### Finding the pressure that gives Si2SnO6 (C2) a chosen lattice parameter c

At which pressure does the lattice parameter c of Si2SnO6 (C2) reach 5.614 Å, within 0.007 Å? This section answers the question with r2SCAN calculations in VASP. Calculations are available at 0, 1.5, 3 and 6 GPa and at no other settings.

As a starting point, we take 0 GPa. The result is 5.668 Å.

At this point the value is too high. It is known that pressure usually shortens the lattice parameters, so the search moves to 1.5 GPa. The result there is 5.614 Å.

That is close enough to 5.614 Å, and no further runs are needed.